To find which of 12 films with (001) faces has an ionisation energy within 0.100 eV of 4.923 eV, I calculated the candidates in turn with PBE, using VASP.

Earlier calculations give the mean nearest-neighbour distance for each candidate, as follows:

```
candidate     crystal structure                     film  mean nearest-neighbour distance (Å)
GeO2(001)                  Pa-3                    9.5 Å                               1.8157
CdSb4(001)               P2_1/c                   13.6 Å                               2.8511
Mg2TeS(001)                   –   12 Å, S at the surface                               2.6220
Pb3Se2S(001)               Immm                   13.0 Å                               2.8683
KF(001)                       –   14 Å, K at the surface                               2.6938
YTaO4(001)               P2_1/c                    3.8 Å                               1.9520
KSbSe2(001)                P2/c                   12.5 Å                               2.7618
K3Ag2F5(001)                  –  14 Å, Ag at the surface                               2.5494
MoSBr(001)                F-43m                    5.0 Å                               2.4623
GeSnO4(001)              P2_1/c                    9.9 Å                               1.9031
ScTaO4(001)                P2/c                   10.3 Å                               1.9419
SiO2(001)              P4_12_12                    7.1 Å                               1.5890
```

For films with (001) faces, previous results suggest that a larger mean nearest-neighbour distance tends to mean a lower ionisation energy, and I picked candidates accordingly.

I started with CdSb4(001), whose ionisation energy came out at 4.659 eV.

As the last result was too low, the search moved to a smaller mean nearest-neighbour distance and took KSbSe2(001) (2.7618 Å), giving 4.819 eV.

The last two points, on a straight line, suggest a mean nearest-neighbour distance of about 2.7038 Å. Among those left, KF(001) is nearest with 2.6938 Å. It came out at 5.963 eV.

After three runs, I have to stop the search without a match. Going by the results so far and the rule I used to pick candidates, the crystal we want should have a mean nearest-neighbour distance between 2.6938 Å and 2.7618 Å, but none of the candidates I haven't tried yet falls in that range. The closest I got was KSbSe2(001)'s, at 4.819 eV.